The task was to determine at which thickness of a film with (110) faces Al4CoPtRu2 (P4/mmm) has a density of states near the Fermi level of 1.077 states/eV per atom to within 0.020 states/eV per atom. I answered it with PBEsol runs in SIESTA 5.4.2. Calculations can be carried out at 4.2, 6.3, 8.4 and 10.5 Å and at no other setting.

The first run, at 8.4 Å, gave 0.712 states/eV per atom. With the value too low and only one run done, I chose 10.5 Å as a probe. It gave 0.633 states/eV per atom. The direction was wrong, so the next run was at 6.3 Å. It gave 0.815 states/eV per atom. The last step went the right way but not far enough, so I ran 4.2 Å next. It gave 1.065 states/eV per atom. The result lies within the tolerance of the target, so no further runs are needed.